The target was a density of 4.446 g/cm³, within 0.060 g/cm³, among 11 crystals that contain iodine. Each candidate was calculated separately with PBEsol in GPAW. The table below gave the known mean atomic mass of each candidate.

| candidate | structure | mean atomic mass (u) |
|---|---|---|
| CsSnIBr2 | P4/mmm | 108 |
| CsKSI3Br3 | R3m | 92 |
| Ti2InS4I | P4/mmm | 58 |
| CsRbSnIBr5 | Imm2 | 96 |
| Mn2PI | P3m1 | 67 |
| K6ICl5 | Cmmm | 45 |
| CsCdI2Br | Fmmm | 116 |
| Bi2Sb2P3I3 | Cm | 114 |
| Cs2NaScI6 | Fm-3m | 110 |
| Cd2PI | R3m | 96 |
| Mg2AsI | P3m1 | 63 |

The choice of candidates followed earlier results for crystals that contain iodine, in which a higher mean atomic mass mostly came with a higher density.

Calculation began with CsKSI3Br3, whose density came out at 4.319 g/cm³. Since the value was below the target, the search moved to a higher mean atomic mass with CsRbSnIBr5, at 96 u, which gave 4.439 g/cm³. This crystal met the tolerance, and the search stopped after two runs.